Which of 12 crystals of space group R3m has a minimum optical phonon frequency of 39.6 cm⁻¹, within 3.0 cm⁻¹? We calculate the minimum optical phonon frequency for one candidate at a time with PET-OMAD-S in UPET. The following table gives the known mean nearest-neighbour distance of the candidates. All values are from earlier calculations.

| candidate | mean nearest-neighbour distance (Å) |
|---|---|
| AlGa3P4 | 2.357 |
| ZnIn4P4S | 2.474 |
| Zn3Be2Te3Se2 | 2.404 |
| Y2Sc2AlN5 | 2.250 |
| HfTi2Ta2Si5 | 2.539 |
| Al3Ga2Sb4As | 2.593 |
| CaTiPN | 2.301 |
| Nb3WMo3 | 2.680 |
| Ga2In3N5 | 2.026 |
| RbBrO3 | 1.955 |
| ZrHf3CN3 | 2.255 |
| GaSbAsP | 2.468 |

For crystals of space group R3m, earlier results link the two properties. Those with a larger mean nearest-neighbour distance mostly have a lower minimum optical phonon frequency. The next candidate is chosen on this basis. We start with CaTiPN. It gives 166.0 cm⁻¹. Too high. We pick a candidate with a larger mean nearest-neighbour distance, Nb3WMo3 (2.680 Å). The result is 38.2 cm⁻¹. This is the crystal the search looked for.